The task is to find the pressure at which the Poisson's ratio of LiCu2Si (Heusler) reaches 0.311, within 0.002. This is determined by calculations with PBEsol in VASP. Only the settings 0, 5, 10, 15 and 20 GPa can be run.

The search starts at 0 GPa, with a result of 0.277. Starting from an end setting gave a result that is too low. The search therefore proceeds in the one direction left open, to 10 GPa, where the result is 0.297. A linear estimate from the last two points puts the target near 17.0 GPa. The run at 15 GPa, the closest available setting, gives 0.304. A straight line through the last two runs reaches the target at about 20.0 GPa. The nearest available setting is 20 GPa, which gives 0.310. This meets the target of 0.311 within the tolerance, and the search stops here.

The following table lists all runs in chronological order.

\begin{tabular}{lr}
\hline
pressure (GPa) & Poisson's ratio \\
\hline
0 & 0.277 \\
10 & 0.297 \\
15 & 0.304 \\
20 & 0.310 \\
\hline
\end{tabular}